Target: a minimum direct gap of 5.998 eV for KCl (rock salt), within 0.050 eV. Setting: pressure. Method: PBEsol in Elk 10.4.9. Calculations are available only at 0, 2, 4 and 8 GPa.

The search begins at 0 GPa, with a result of 5.097 eV. The search began at an end of the available settings. That result falls short of the target. The next candidate is 4 GPa, on the only side left. It yields 5.630 eV. A straight line through the last two runs reaches the target at about 6.8 GPa. The nearest available setting is 8 GPa. It gives 6.004 eV. The target is reached within the tolerance. In total, three runs were made.